Using LDA in Quantum ESPRESSO 7.5, we calculate the effective hole mass of one candidate after another from 9 crystals that contain antimony until one comes within 0.03 mₑ of 2.10 mₑ. The crystal structures had been relaxed beforehand with another method, PBEsol. Earlier calculations give the band gap for every candidate, as set out in the following table.

```
candidate,structure,band gap (eV)
CsSb2Se4,P-1,0.80
Rb3Sb2Cl9,P321,2.21
Al5SbAs4,R3m,0.54
Al6SbAs4P,Cm,1.14
Li2TaSbO6,R3,3.09
B6SbAsP4,C222,0.74
B3SbP2,I-4m2,0.44
Cs3Sb2Cl9,P321,2.15
Al2SbAs,F-43m,0.36
```

The choice is guided by earlier results for crystals that contain antimony, in which those with a larger band gap mostly have a larger effective hole mass as well. For the first candidate, B3SbP2, the effective hole mass comes out at 0.26 mₑ. As the result lies below the target, the next choice is Li2TaSbO6, with a larger band gap of 3.09 eV. It gives 2.11 mₑ. This is the crystal that was sought, so the search stops after two runs.